**Finding the strain along [010] under uniaxial stress that gives La3Sn4 (Cmcm) a target mean nearest-neighbour distance**

Target: a mean nearest-neighbour distance of 3.1423 Å for La3Sn4 (Cmcm), within 0.0005 Å. The strain along [010] under uniaxial stress is varied. Runs use PBE in the unnamed code. Runs are available only at -2.25, -1.5, -0.75 and 0 %.

The first run is at 0 %. It gives 3.1489 Å. Current value: too high. It is known that stretching a crystal usually moves its atoms apart. That points to -1.5 %, which gives 3.1420 Å. That is close enough to 3.1423 Å. Search done after two runs.